### Control of the transverse strain of Sn (I4_1/amd) by strain along [001] under uniaxial stress

We searched for the strain along [001] under uniaxial stress at which the transverse strain of Sn (I4_1/amd) equals 0.32 % to within 0.03 %. All runs used r2SCAN-L as implemented in VASP. Runs can be performed at -1, -0.5, +0.5 and +1 %, and at no other setting.

The starting point was -0.5 %, which gave 0.16 %. So far the result is too low. It is known that a crystal that is stretched in one direction usually shrinks across it. The search therefore moves to -1 %. There the value is 0.32 %. This lies within the tolerance of the target value. No further runs are needed.